At what biaxial strain in the (001) plane does the volume per atom of SiGeSn2O8 (Pm) reach 10.301 Å³, to within 0.020 Å³? We answer this with calculations using rigid-ion Morse in LAMMPS. The choice is restricted to -1.5, -0.75, 0, +0.75 and +1.5 %, since these are the only settings at which a run can be made.

The first run, at 0 %, gives 10.372 Å³. So far the value is too high. Physics gives a clear hint here: stretching a crystal usually gives it more volume. Following that hint, we move to -0.75 % and obtain 10.290 Å³. This result lies within the tolerance, which completes the search. An exact value of 10.301 Å³ would lie, by interpolation, at about -0.649 %.